**Search over strain along [010] under uniaxial stress for a target volume per atom in Si3GeO8 (Immm)**

The task is to find the strain along [010] under uniaxial stress at which the volume per atom of Si3GeO8 (Immm) reaches 8.18 Å³, within 0.01 Å³, using PET-OMat-S calculations in UPET. Runs are possible at -4.5, -3, -1.5 and 0 % only, so the answer has to be one of these settings.

The first run, at 0 %, gives 8.46 Å³. It is known that stretching a crystal usually gives it more volume. With the current value too high, this points to -1.5 %, and the result there is 8.36 Å³.

Drawing a straight line through the last two results puts the target at about -4.2 %. Of the available settings, -4.5 % is nearest, and it gives 8.17 Å³. With this value inside the tolerance, the search stops after three runs.